Which of 10 crystals that contain barium has a volume per atom of 21.489 Å³, within 0.900 Å³? Candidates are calculated one after another with PBEsol+D3(BJ) in GPAW 26.7.0.

For each candidate, the known mean atomic mass is given in the following table.

| candidate | mean atomic mass (u) |
|---|---|
| BaClF (P4/nmm) | 63.93 |
| BaCaAsI (Pmm2) | 94.81 |
| BaCa2Sb2 (P-3m1) | 92.20 |
| KBa2BrO6 (Fm-3m) | 48.97 |
| BaHg (CsCl type) | 168.96 |
| Ba2NaBrO6 (Fm-3m) | 47.35 |
| CsBa2PCl2 (P-6m2) | 84.91 |
| BaIF (P4/nmm) | 94.41 |
| BaHg3 (Cu3Au type) | 184.78 |
| Ba2LiBrO6 (Fm-3m) | 45.75 |

Earlier results for crystals that contain barium show that those with a higher mean atomic mass mostly have a larger volume per atom. This is used to guide the choice of candidates.

First, CsBa2PCl2 is calculated. Its volume per atom is 34.365 Å³.

This is too high, so a crystal with a lower mean atomic mass is taken next: Ba2LiBrO6, with 45.75 u. It gives 12.690 Å³.

A straight line through the last two results puts the target at a mean atomic mass of about 61.65 u. BaClF comes nearest among those left (63.93 u) and gives 22.016 Å³.

This matches 21.489 Å³ within the tolerance, so the search is concluded with this crystal.